At what strain along [111] under uniaxial stress does TiN (rock salt) reach a uniaxial stress of -9.52 GPa, to within 0.90 GPa? Calculations with MEAM in LAMMPS can settle this. The settings available are -2, -1, +1 and +2 %. No other values can be run.

A first calculation at -1 % comes out at -4.67 GPa.

At this point the result is too high. The physics helps here: more stretching needs more tensile stress. So -2 % is the sensible next step, and it returns -9.45 GPa. The result is within the tolerance around the target, which ends the search after two runs.